Which share of Pd replaced by Pt puts the lattice parameter c of Pd2SiGe (Pmn2_1) where we want it

At what share of Pd replaced by Pt does Pd2SiGe (Pmn2_1) reach a lattice parameter c of 6.2056 Å, to within 0.0100 Å? Calculations with MACE-MPA-0 in MACE 0.3.16 can settle this. For this one, runs can be done at 0, 25, 50, 75 and 100 % and nowhere in between.

A first calculation at 75 % comes out at 6.1663 Å. This falls short of the target. To find out which way to move, the next run is at 100 %, and it comes out at 6.1343 Å. A linear estimate from the last two runs says about 44 %. So the next run is at 50 %, the nearest available, giving 6.2014 Å. That meets the target within the tolerance, and the search ends here.